### Search over pressure for a target minimum direct gap in ZnSiN2 (P3m1)

We looked for the pressure at which ZnSiN2 (P3m1) has a minimum direct gap of 1.936 eV, to within 0.009 eV, using HSE06 in VASP 6.6.1. We did not relax the structures again. They had been relaxed earlier with PBE. Calculations could be set up at 0, 1.5, 3, 4.5 and 6 GPa and at no other settings.

The first run, at 0 GPa, gave 1.844 eV. After the first run at the end of the range gave too low a value, the only settings left were on one side of it. We ran 1.5 GPa next. The result was 1.891 eV. Drawing a straight line through the last two results put the target near 2.9 GPa. The closest setting we could use was 3 GPa. It gave 1.936 eV. This was within the tolerance, so the search ended after three runs.